The task is to find the biaxial strain in the (0001) plane at which GeTe (R3m) has a minimum optical phonon frequency of 103.72 cm⁻¹, to within 1.00 cm⁻¹. Each run uses PET-OMAD-S in UPET. Runs can only be done at -3, -2, -1 and 0 %. Nothing in between is available.

At 0 %, the first calculation yields 74.02 cm⁻¹. Run 1 was at an end of the available range. The value was too low. The search continues on the one remaining side. Setting −1 % gives 85.64 cm⁻¹.

From a linear estimate through the last two points, the target lies near −2.6 %. The closest available setting, −3 %, yields 103.96 cm⁻¹. This meets the tolerance, which ends the search after three runs.